This problem asks for the share of Sn replaced by Hf that brings the lattice parameter c of SnO2 (Pbcn) to 5.2383 Å, within 0.0010 Å. Each run is an r2SCAN calculation in the unnamed plane-wave code. The settings for which runs can be made are limited to 0, 25, 50 and 75 %. Values between or beyond these cannot be calculated.

The search begins at 25 %, where the result is 5.2269 Å. The value is too low, but the direction in which to move is not yet known. A second run is therefore made at 50 %, giving 5.2198 Å. Since the last step went the wrong way, 0 %, on the opposite side, is tried next. The result is 5.2380 Å. This lies within the tolerance of the target value, and no further runs are needed.

All of the runs discussed above appear in the following table, in chronological order.

| share replaced (%) | c (Å) |
|---|---|
| 25 | 5.2269 |
| 50 | 5.2198 |
| 0 | 5.2380 |